Target change in volume per atom among point defects in crystals that contain tantalum

This page records a search among 12 point defects in crystals that contain tantalum for a change in volume per atom of 1.0 %, within 0.1 %. Each candidate is calculated in turn with rVV10 in the unnamed code. Values of distance to the site's neighbours, known for each candidate from previous calculations, are summarised in the following table.

```
candidate      crystal structure                      defect  mean distance to neighbours (Å)
TaWSe3S                     P3m1  Fe-doped, cell of 24 atoms                            2.471
Ta2MoTe2Se4                 P3m1  Cl-doped, cell of 36 atoms                            2.508
Hf4TaTe4S6                 P-3m1   I-doped, cell of 60 atoms                            2.967
Hf3TaTeSe7                  P3m1  Sb-doped, cell of 48 atoms                            2.811
TaWMoS6                     P3m1   N-doped, cell of 36 atoms                            2.035
Ta2W2Te3Se2S3               P3m1                      25% Bi                            3.142
TaNbPdSe6                     Cm  As-doped, cell of 45 atoms                            2.680
Hf2TiTaSe8                  C2/m  Sb-doped, cell of 36 atoms                            2.859
Ta2Sn3Se10                  C2/m  In-doped, cell of 30 atoms                            2.813
TaPt3Se4S4                  P3m1   I-doped, cell of 36 atoms                            3.045
TaSe2                   P6_3/mmc                    6.25% Sb                            2.926
Hf2TaSnS8                   P3m1  Ti-doped, cell of 48 atoms                            2.481
```

Earlier results for point defects in crystals that contain tantalum show that those with a larger distance to the site's neighbours mostly have a larger change in volume per atom. This was used to guide the choice of candidates.

The search is started with Sb-doped Hf2TiTaSe8. Its change in volume per atom is found to be 0.8 %.

With the result below the target, TaSe2 with 6.25% Sb is calculated next, as its distance to the site's neighbours of 2.926 Å is larger. This yields 1.0 %.

This crystal matches the target of 1.0 % within the tolerance and is taken as the result of the search.